This search goes through 9 crystals that contain oxygen to find one with a bulk modulus of 149.0 GPa, within 3.0 GPa. The bulk modulus is calculated for one candidate at a time, using r2SCAN+rVV10 in the unnamed code. The table below lists the formation energy for each candidate, as found in earlier calculations.

```
candidate         structure  formation energy (eV/atom)
TiSnPb2O6              P4mm                       −2.13
Sr2HfPbO6             Fm-3m                       −2.79
Sc2O3                  R-3c                       −3.89
Pb3BPO3            P6_3/mmc                       −1.24
BaTiO3     cubic perovskite                       −3.49
Ba2ZrGeO6              Amm2                       −3.06
MgTiO3                  R3c                       −3.28
SrHfAl2O6            P4/mmm                       −3.28
Li2ZrWO6               P4/m                       −2.66
```

For crystals that contain oxygen, earlier results suggest that the formation energy and the bulk modulus tend to move in opposite directions: a higher formation energy mostly means a lower bulk modulus. That guides which candidate to try. The first candidate is MgTiO3, and its bulk modulus comes out as 181.6 GPa. To bring the value down, we choose a crystal with a higher formation energy, namely Sr2HfPbO6 (−2.79 eV/atom). The result is 157.4 GPa. Drawing a straight line through the last two points, the target should be near a formation energy of −2.62 eV/atom. We take Li2ZrWO6 (−2.66 eV/atom), the nearest one left, and get 151.0 GPa. The result falls inside the tolerance, so this crystal is the one we were after.